The aim is to identify, from 14 crystals of space group Cm, a crystal whose band gap equals 0.4 eV with a tolerance of 0.1 eV. Candidates are calculated one after another with HSE06 in VASP 6.6.1. All structures had been optimised with PBE before the present calculations. Known values of the mean atomic mass for all candidates are summarised as follows.

| candidate | mean atomic mass (u) |
|---|---|
| In2AsP | 83.88 |
| ZrTiPb2O6 | 64.95 |
| In6As5P | 91.21 |
| ScAl2GaIn2N6 | 40.19 |
| Al6SbAs4P | 51.19 |
| TiSiN2O | 23.99 |
| ZnCdHg3Te4Se | 136.89 |
| Ga2In3Sb2P3 | 82.03 |
| MgH4BrClO2 | 19.52 |
| Al6SbAs3P2 | 47.53 |
| ZrHfNb2O8 | 48.63 |
| HfTi3O8 | 37.51 |
| Mn2PI | 66.94 |
| AlGa2Sb2As | 80.81 |

In the case of crystals of space group Cm, earlier work shows that a higher mean atomic mass is largely associated with a smaller band gap, and the search is steered accordingly. In2AsP is calculated first and gives 0.6 eV. With the value too high, a higher mean atomic mass is sought, and In6As5P (91.21 u) is selected. It returns 0.3 eV. This crystal thus satisfies the target, and the search ends after two runs in total.